Among 8 crystals that contain hafnium, which has a band gap of 3.5 eV, within 0.1 eV? We calculate the band gap for one candidate after another with PBEsol in VASP 6.6.1.

Earlier calculations give the following values of formation energy for the candidates.

<table>
<tr><th>candidate</th><th>structure</th><th>formation energy (eV/atom)</th></tr>
<tr><td>MgHfInC</td><td>P-6m2</td><td>−0.32</td></tr>
<tr><td>Sr3HfTiSnO9</td><td>Amm2</td><td>−3.02</td></tr>
<tr><td>ZrHfSnPb3O9</td><td>Pm</td><td>−2.25</td></tr>
<tr><td>Hf2SnPb3O9</td><td>P3m1</td><td>−2.28</td></tr>
<tr><td>ZrHfGe2O8</td><td>P-4m2</td><td>−2.58</td></tr>
<tr><td>HfNi4Sn</td><td>F-43m</td><td>−0.43</td></tr>
<tr><td>Sr3Hf2TiO9</td><td>P4/mmm</td><td>−3.40</td></tr>
<tr><td>ZrHf2O6</td><td>Immm</td><td>−3.59</td></tr>
</table>

Earlier results for crystals that contain hafnium show that those with a higher formation energy mostly have a smaller band gap. This guides the choice of the next candidate. A first calculation, for Sr3Hf2TiO9, yields a band gap of 1.8 eV. The result is below target, so a lower formation energy is called for. ZrHf2O6 has −3.59 eV/atom and comes out at 3.5 eV. Since this agrees with the target 3.5 eV, the crystal sought has been found.